BaClF (half-Heusler): search over pressure for a target volume per atom

Target for BaClF (half-Heusler): a volume per atom of 24.491 Å³, within 0.200 Å³. I change the pressure and calculate each setting with LDA in VASP. My runs have to be done at one of 0, 2, 4 and 8 GPa.

At 4 GPa the result is 23.722 Å³.

Result is too low. From physics, pressure lowers the volume per atom. Next I ran 2 GPa, and it gave 24.528 Å³.

That matches 24.491 Å³ within tolerance. Done.